Finding the pressure at which CsAu (CsCl type) reaches a target band gap

At which pressure does CsAu (CsCl type) attain a band gap of 2.21 eV within 0.05 eV? I address this question with GLLB-SC in GPAW 26.7.0. All structures were relaxed with r2SCAN prior to the calculations reported here. For this question I was limited to 0, 2, 4, 6 and 8 GPa.

A first calculation at 8 GPa results in 2.04 eV.

I began at an extreme of the setting range and obtained a value below the target. That left settings on one side only, and I continued with 6 GPa, which yielded 2.19 eV. This matches the target of 2.21 eV within the tolerance, so I stopped the search after two runs.